Using PBE in VASP 6.6.1, we will search for the biaxial strain in the (110) plane at which the density of Zr2HfTi2N5 (I4/mmm) comes to 8.15 g/cm³, allowing a deviation of 0.03 g/cm³. Keep in mind that runs can only be done at the following settings: -2.4, -1.2, 0, +1.2 and +2.4 %.

The first calculation, at 0 %, gives 7.83 g/cm³.

So far the value is too low. Since stretching a crystal usually lowers its density, the next setting should lie on the side this points to, so we try −2.4 %. It gives 8.13 g/cm³.

Since this lies within the tolerance, no further runs are needed.